Among 10 crystals of space group R3m, I looked for one with a Young's modulus of 95.9 GPa (within 2.0 GPa), calculating the candidates one after another with EAM in LAMMPS 22 Jul 2025. Here are the values of volume per atom for the candidates, all from earlier calculations:

| candidate | volume per atom (Å³) |
|---|---|
| FeNi2Pd | 12.249 |
| Fe2Co2Pd | 12.265 |
| Fe2Co2Ni | 11.293 |
| Co3NiCu | 11.219 |
| Al2Cu2Ag | 15.005 |
| Fe2Co3Ni2Pt | 11.602 |
| Al2CuAg2 | 15.964 |
| Fe4CoNi3 | 11.269 |
| Ta2Co9W | 12.223 |
| Fe2Co2Pt | 12.014 |

Earlier results for crystals of space group R3m show that those with a larger volume per atom mostly have a lower Young's modulus, which helps guide the choice of the next candidate.

1. The search begins with Fe2Co3Ni2Pt, for which the Young's modulus is 141.0 GPa.
2. As the result lies above the target, the search continues with Al2Cu2Ag, where the volume per atom is larger at 15.005 Å³, and obtains 94.7 GPa.

The result for Al2Cu2Ag is 94.7 GPa, close enough to 95.9 GPa, so the search stops there after two runs.